**Matching a target band gap across crystals that contain gallium**

We search 11 crystals that contain gallium for a band gap of 1.4 eV within 0.1 eV, calculating each candidate separately with PW91 in Quantum ESPRESSO 7.5. The calculations start from structures already relaxed with PBEsol. The following table gives the known mean atomic mass for all candidates.

| candidate | structure | mean atomic mass (u) |
|---|---|---|
| Al5GaN6 | C2/m | 24 |
| AlGaIn2As2P2 | C2 | 67 |
| Ga3AlN4 | Pm | 37 |
| GaSb | zinc blende | 96 |
| Sc5GaN6 | C2/m | 32 |
| Y3Sc2GaN6 | P3m1 | 43 |
| GaAl3As4 | Amm2 | 56 |
| AlGaIn2N4 | I-4 | 48 |
| AlGa2N3 | P3m1 | 35 |
| Al2GaAs2P | I-4m2 | 51 |
| GaAlP2 | Pmc2_1 | 40 |

The search draws on a trend from earlier results: crystals that contain gallium with a higher mean atomic mass mostly have a smaller band gap.

The first candidate is AlGa2N3, with a band gap of 2.4 eV. The result exceeds the target. We pick GaAl3As4, with a higher mean atomic mass of 56 u, and obtain 1.1 eV. A linear estimate from the last two results places the target near a mean atomic mass of 51 u. The closest remaining candidate is Al2GaAs2P, at 51 u, which yields 1.4 eV. This is the crystal the search looks for, so the search stops.